# Tuning the band gap of GaBN2 (P-62m) by pressure

A series of GLLB-SC calculations in GPAW was undertaken to establish the pressure at which the band gap of GaBN2 (P-62m) lies within 0.020 eV of 4.696 eV. Structural relaxation had been carried out in advance with r2SCAN+rVV10, and the resulting geometries were used as given. Runs are possible at 0, 0.5, 1 and 2 GPa and at no other settings.

The initial run was made at 0 GPa and produced 4.875 eV.

The first run used the setting at one end of the range, and its value came out too high. That leaves only the settings on one side, so 1 GPa is tried next. It gives 4.702 eV. At 1 GPa, the result of 4.702 eV lies within the tolerance, and the search was concluded after two runs.